**Finding a crystal with a given maximum zone-centre phonon frequency without LO shift among crystals that contain strontium**

Among 13 crystals that contain strontium, one with a maximum zone-centre phonon frequency without LO shift of 421.08 cm⁻¹, within 20.00 cm⁻¹, was to be found. Candidates were calculated one at a time with PBEsol in VASP.

The table below gives the volume per atom for each candidate, as obtained in earlier calculations.

```
candidate,structure,volume per atom (Å³)
SrCaTi2O6,Amm2,11.7
Sr2SnPbO6,I4/m,14.0
SrAl2As2,P6_3/mmc,24.4
SrCaAsBr,P4/mmm,28.4
SrZnAsF,P4/nmm,18.7
Sr2OsH6,Fm-3m,12.0
SrTiO3,R3c,11.8
SrLi2Ga2,I4/mmm,21.4
BaSrIN,R3m,28.5
SrTiO3,R3m,11.8
SrAgSF,P4/nmm,18.2
SrFe2P2,I4/mmm,15.9
BaSrTi2O6,Fm-3m,12.3
```

The candidates were chosen with the help of earlier results for crystals that contain strontium, in which a larger volume per atom mostly goes together with a lower maximum zone-centre phonon frequency without LO shift.

First, Sr2OsH6 was calculated, with a result of 1896.32 cm⁻¹.

Too high a result was obtained, and the next candidate, SrCaAsBr, was picked for its larger volume per atom of 28.4 Å³. Its result is 173.69 cm⁻¹.

The last two results, joined by a straight line, reach the target at a volume per atom of about 26.0 Å³. The candidate nearest to this, SrAl2As2 (24.4 Å³), gave 413.12 cm⁻¹.

The target of 421.08 cm⁻¹ is met within the tolerance, so this crystal is the one that was sought.